**Screening crystals of space group Cm for a target maximum zone-centre phonon frequency without LO shift**

Using SevenNet-l3i5 in SevenNet 0.13.0, candidates from 9 crystals of space group Cm are calculated in turn to find a maximum zone-centre phonon frequency without LO shift of 240.02 cm⁻¹, within 10.00 cm⁻¹. Earlier calculations give the bulk modulus of every candidate:

| candidate | bulk modulus (GPa) |
|---|---|
| Mg2Cd3Te4Se | 35.0 |
| NaLiY2S4 | 46.0 |
| ZrW3Si5 | 183.3 |
| Sc2SiSnO7 | 117.5 |
| NaLiY2Te4 | 23.4 |
| NaLiY2Se4 | 38.9 |
| CaZn4CdO6 | 107.7 |
| TaNb2P2C | 224.8 |
| RuTeS | 82.4 |

Earlier results for crystals of space group Cm show that those with a higher bulk modulus mostly have a higher maximum zone-centre phonon frequency without LO shift. This guides the choice.

A first calculation for NaLiY2Te4 gives 228.57 cm⁻¹.

Since the value is too low, Mg2Cd3Te4Se is tried next for its higher bulk modulus of 35.0 GPa. It gives 244.02 cm⁻¹.

This is the crystal sought, and the search ends.